The aim here is to find the pressure at which the mean nearest-neighbour distance of TaP (NiAs type) reaches 2.5220 Å within 0.0010 Å, using PBE calculations in VASP. Runs are available at 0, 2.5, 5 and 7.5 GPa and at no other settings, which means the setting in question can only be one of these.

A first calculation at 0 GPa yields 2.5406 Å. It is known that pressure usually brings the atoms closer together. With the current value too high, this pointed the search toward 5 GPa, and the run there gave 2.5219 Å. The result is within the tolerance of the target, which concludes the search. Between the runs, a value of exactly 2.5220 Å would correspond to about 4.97 GPa.